The band gap of crystals that contain gallium: looking for a target value

Which of 11 crystals that contain gallium has a band gap of 2.9 eV, within 0.2 eV? To find out, the band gap was calculated for one candidate after another with optB88-vdW in SIESTA 5.4.2. Prior to the calculations reported here, each structure was relaxed with LDA.

The table below gives the mean atomic mass of every candidate, which was known beforehand.

| candidate | mean atomic mass (u) |
|---|---|
| GaIn3O6 (R3) | 51.02 |
| GaAlAs2 (Cm) | 61.64 |
| Al3GaO6 (R3) | 24.67 |
| NaZn2Ga2 (I4/mmm) | 58.64 |
| GaBP2 (R3m) | 35.62 |
| GaAuTe2 (P3m1) | 130.47 |
| GaFe2As (P2_1) | 64.08 |
| GaNi6Si (P4/mmm) | 56.25 |
| Sc3GaO6 (R3) | 30.06 |
| YTi2Ga4 (I4/mmm) | 66.22 |
| ZnGa2O4 (spinel) | 38.40 |

In earlier results for crystals that contain gallium, the mean atomic mass and the band gap mostly move in opposite directions, with a higher mean atomic mass going with a smaller band gap, and this guided the choice.

For the first candidate, GaNi6Si, the band gap is 0.0 eV. As this is too low, a crystal with a lower mean atomic mass was needed, and Al3GaO6, at 24.67 u, gives 5.2 eV. Based on a straight line through the last two results, the mean atomic mass needed is about 38.64 u. The closest remaining candidate is ZnGa2O4 (38.40 u), giving 2.8 eV. Since this is within the tolerance, the search ended here with the crystal that was being looked for, having needed three runs.